### Band gap of GeO2 (rutile) as a function of strain along [001] under uniaxial stress

We look for the strain along [001] under uniaxial stress at which GeO2 (rutile) has a band gap of 1.16 eV, within 0.02 eV. The runs use PBEsol in SIESTA 5.4.2. Admissible settings: -3.6, -2.4, -1.2 and 0 %. No intermediate values can be computed.

The first run, at −1.2 %, gives 1.04 eV. Too low, direction unknown. Second run at −2.4 %: 1.17 eV. This meets the target 1.16 eV within the tolerance. The search ends, having taken two runs.